# Finding the biaxial strain in the (100) plane at which HfTiSi2 (P2_1/m) reaches a set volume per atom

I search for the biaxial strain in the (100) plane that gives HfTiSi2 (P2_1/m) a volume per atom of 16.36 Å³ (tolerance 0.04 Å³), calculating with PBE in VASP. I can only run the calculations at 0, +1, +2 and +3 %.

First run at 0 %: 16.11 Å³. The value so far is too low. Since stretching a crystal usually gives it more volume, I moved to +1 %, which gives 16.35 Å³. The result matches the target of 16.36 Å³ closely enough, so I end the search.